# Finding the biaxial strain in the plane normal to [001] that gives Zr (hcp) a chosen volume per atom

Using the unnamed code with LDA, we search for the biaxial strain in the plane normal to [001] at which Zr (hcp) reaches a volume per atom of 21.27 Å³, within 0.03 Å³. Calculations are available only at the following settings: -3, -2.5, -2, -1.5, -1, -0.5, 0, +0.5, +1.5, +2, +2.5 and +3 %.

A first run at 0 % yields 21.80 Å³. The value so far is too high. Since stretching a crystal usually gives it more volume, the next setting should lie on the side this indicates, so we try −2 %. It gives 21.36 Å³. Taking the last two runs and joining them with a straight line, we expect the target at roughly −2.41 %. The closest available setting, −2.5 %, gives 21.26 Å³. That is close enough to 21.27 Å³, and the search stops after three runs.